Using SevenNet-l3i5+D3(BJ) in SevenNet, we look for the biaxial strain in the (100) plane that brings the density of GaIn3N4 (Cm) to 6.90 g/cm³, within 0.02 g/cm³. Keep in mind, though, that runs are possible at -2.4, -1.2, 0, +1.2 and +2.4 % and nowhere in between.

Our opening run at +1.2 % yields 6.57 g/cm³.

What we have so far is too low. Physics helps here: stretching a crystal usually lowers its density. Following that, the next setting is 0 %, and it gives 6.67 g/cm³.

From the last two runs, a straight line suggests about -2.8 %. So -2.4 % is next, being the nearest we have, and it comes out at 6.89 g/cm³.

So -2.4 % is the setting we were after, with 6.89 g/cm³ against a target of 6.90 g/cm³. That took three runs.